Candidates for a target minimum direct gap among crystals of space group Pm

The task is to find which of 12 crystals of space group Pm has a minimum direct gap of 2.637 eV, within 0.100 eV. Single-candidate runs with PBE in VASP 6.6.1 are used.

Values of the mean nearest-neighbour distance from earlier calculations are given for each candidate in the table below.

| candidate | mean nearest-neighbour distance (Å) |
|---|---|
| GeSnTe2 | 2.91 |
| YScAlN3 | 2.15 |
| SiGeSn2O8 | 1.92 |
| ZrSi4GeN8 | 1.77 |
| LaYSc2O6 | 2.13 |
| ZrTi2Pb3O9 | 2.02 |
| ZrMoO5 | 1.89 |
| MgZnCd6Hg2Te10 | 2.82 |
| ScAl7N8 | 1.91 |
| Li6MoSiO8 | 1.79 |
| Zn8Te3Se3S2 | 2.47 |
| Mg3Zn4CdS8 | 2.39 |

Trend for crystals of space group Pm from earlier results: larger mean nearest-neighbour distance, mostly smaller minimum direct gap. The search follows this trend.

The search begins with ZrMoO5, for which the calculated minimum direct gap is 1.273 eV. This is too low, so a crystal with a smaller mean nearest-neighbour distance is next: ZrSi4GeN8, with a mean nearest-neighbour distance of 1.77 Å. It gives 2.609 eV. With a deviation from 2.637 eV inside the tolerance, this crystal is the one sought.